Using MACE-MPA-0 in MACE, runs at several settings of pressure are made until the density of ZrTi2Pb3O9 (Cmmm) lies within 0.02 g/cm³ of 7.84 g/cm³. At settings other than 0, 2.5, 5 and 7.5 GPa, no runs are possible.

A first calculation at 2.5 GPa yields 7.98 g/cm³. The value so far is too high. Since pressure raises the density, the next setting is 0 GPa, which gives 7.85 g/cm³. Here the result meets the target of 7.84 g/cm³ within the tolerance, and the search is finished.